We want to find the biaxial strain in the (001) plane at which Ca2GeO4 (I4/mmm) has a minimum direct gap of 4.004 eV, allowing a tolerance of 0.020 eV. The calculations use LDA in VASP. Only the settings -1.5, -0.75, 0, +0.75 and +1.5 % were available for the runs.

The initial setting is -1.5 %, and it gives 4.090 eV.
With the first run at the extreme setting and its value too high, there is no room to move outward. The search proceeds with -0.75 % and obtains 4.000 eV.
Since this matches the target of 4.004 eV within the tolerance, no further runs are needed.